To find the strain along [100] under uniaxial stress that brings the minimum direct gap of AlGa2N3 (Immm) to 1.51 eV within 0.01 eV, a series of PBEsol calculations was run in Quantum ESPRESSO 7.5. Calculations are, however, available only at -3, -2, -1 and 0 %, so the answer must be drawn from these settings alone.

A first calculation at 0 % produces 1.38 eV. At the extreme setting tried first, the value came out too low. This leaves only the settings on one side of it, and of these −1 % is the next to be tried, yielding 1.43 eV.

A straight line through the last two runs reaches the target at about −2.6 %. The nearest available setting is −3 %, which gives 1.50 eV. With the target met to within the tolerance, nothing further is required.